**Finding the strain along [1-100] under uniaxial stress at which AlGa3In2N6 (P31m) reaches a target transverse strain**

At which strain along [1-100] under uniaxial stress does the transverse strain of AlGa3In2N6 (P31m) reach -0.8 %, within 0.1 %? This section answers the question with PET-OMat-S+D3(BJ) calculations in UPET. Calculations are available only at -3, -1.5, +1.5 and +3 %.

The first run, at +1.5 %, gives -0.4 %. It is known that a crystal that is stretched in one direction usually shrinks across it. Given a result that is too high, the search continued with +3 %, which gave -0.8 %. This meets the target -0.8 % within the tolerance, and no further run is needed.